# Finding the pressure that gives SrTiO3 (P4mm) a target volume per atom

The target is a volume per atom of 11.04 Å³ (within 0.05 Å³) for SrTiO3 (P4mm). Calculations with PBEsol in VASP 6.6.1 locate the required pressure. Within this study, simulations are restricted to 0, 5, 10, 15 and 20 GPa.

We start at 0 GPa and obtain 11.84 Å³. Physical reasoning sets the next step: pressure lowers the volume per atom. As the value is too high, the search continues at 5 GPa and obtains 11.53 Å³. From a straight line through the two latest results, the target lies near 12.9 GPa. We use 15 GPa, the closest setting, and obtain 11.03 Å³. Agreement with the target of 11.04 Å³ is within the tolerance, which concludes the search after three runs.